Which of the crystals that contain palladium meets a target bulk modulus?

This study searches 12 crystals that contain palladium for a bulk modulus of 146.5 GPa within 6.0 GPa. Each candidate is evaluated in turn with PBE as implemented in GPAW 26.7.0.

Previously computed values of the formation energy are collected for all candidates in the following table.

\begin{tabular}{lrr}
\hline
candidate & structure & formation energy (eV/atom) \\
\hline
MnPd3 & Cu3Au type & -0.212 \\
BePdF6 & R-3 & -1.829 \\
PdRu3 & Cu3Au type & 0.231 \\
Cu2PdPt & C2/m & -0.126 \\
PdSi & CsCl type & -0.251 \\
ScTaPd2Sn2 & R3m & -0.563 \\
LiPd2Sb & Heusler & -0.599 \\
PdSi & NiAs type & -0.379 \\
LiMgCdPd & F-43m & -0.461 \\
Co3Pd & Cu3Au type & 0.064 \\
Li2PdH4 & I4/mmm & -0.303 \\
MgPd & CsCl type & -0.720 \\
\hline
\end{tabular}

In the case of crystals that contain palladium, earlier work shows that a higher formation energy is largely associated with a higher bulk modulus, and the search is steered accordingly. We begin with MnPd3, for which the bulk modulus is 153.9 GPa. The result is above the target, so PdSi (CsCl type), with a lower formation energy of −0.251 eV/atom, is calculated next and gives 150.4 GPa. This crystal therefore meets the criterion of 146.5 GPa, and the search concludes after two runs.